Here the task is to find, among 9 crystals that contain niobium, a crystal with a density of 5.147 g/cm³, within 0.090 g/cm³. The density is calculated in VASP 6.6.1 with PBE+D3(BJ), candidate by candidate.

The following table gives the known mean atomic mass of every candidate.

| candidate | structure | mean atomic mass (u) |
|---|---|---|
| ZrNb2WSe8 | Imm2 | 91.1 |
| NbWSe3S | P3m1 | 91.0 |
| NbMoI2N2 | P-6m2 | 78.4 |
| NbW3S8 | P-6m2 | 75.1 |
| NbSeO | P6_3mc | 62.6 |
| Nb2WMoS8 | P3m1 | 60.2 |
| Nb2SeS3 | Pm | 60.2 |
| NbWMo2S8 | Imm2 | 60.4 |
| NbW3Se7S | P3m1 | 102.4 |

For crystals that contain niobium, previous results indicate that the density is mostly higher where the mean atomic mass is higher. The search uses this to select candidates. The first candidate is NbW3Se7S, whose density comes out as 8.584 g/cm³. The value exceeds the target, so the search moves to a lower mean atomic mass, taking Nb2SeS3 (60.2 u). Its result is 5.205 g/cm³. The value matches 5.147 g/cm³ within the tolerance, so this is the crystal sought.